Search over share of Pd replaced by In for a chosen lattice parameter a of NiPd (R-3m)

This section searches for the share of Pd replaced by In at which NiPd (R-3m) has a lattice parameter a of 2.718 Å, within 0.001 Å. The runs use PET-OMat-S in UPET. Results are available for 0, 6.25, 12.5 and 25 %, and nowhere in between.

A first calculation at 6.25 % yields 2.698 Å. This is too low, and one run does not show which way to go, so a second run follows at 25 %. It gives 2.718 Å. That result is close enough to 2.718 Å, and the search stops after two runs.